Tuning the maximum zone-centre phonon frequency without LO shift of ZnCdO2 (P4/mmm) by strain along [001] under uniaxial stress

Which strain along [001] under uniaxial stress gives ZnCdO2 (P4/mmm) a maximum zone-centre phonon frequency without LO shift of 465 cm⁻¹, within 3 cm⁻¹? Runs with HSE06 in the unnamed plane-wave code settle it. The available settings are 0, +1.2, +2.4 and +3.6 %, and no others can be run.

Starting at 0 % gives 488 cm⁻¹. Starting at the extreme setting left a value that is too high. Every remaining setting lies on one side. The next run uses +2.4 % and gives 442 cm⁻¹. The last two results, joined by a straight line, hit the target at about +1.2 %. A run at +1.2 %, the nearest setting, gives 464 cm⁻¹. The result lies within the tolerance, so no further run is needed.